Finding the biaxial strain in the (0001) plane that gives InMo3Te3 (P6_3/m) a chosen volume per atom

The question here is at which biaxial strain in the (0001) plane the volume per atom of InMo3Te3 (P6_3/m) reaches 25.25 Å³, within 0.10 Å³. I answered it with r2SCAN calculations in the unnamed code. The calculations can only be done at -3, -1.5, 0, +1.5 and +3 %.

The first calculation is at 0 %. The result is 26.27 Å³.

So far the result is too high. Since stretching a crystal usually gives it more volume, the next setting should be −3 %. The run with −3 % gives 24.91 Å³.

The target lies between the results at −3 % and 0 %. So the next run is at −1.5 %, between them. It gives 25.58 Å³.

No setting meets the target of 25.25 Å³. It falls between the results for −3 % and −1.5 %, which are neighbours. Both results miss the tolerance. The best choice is −1.5 %, which gives 25.58 Å³. Linear interpolation puts the target at about −2.2 %.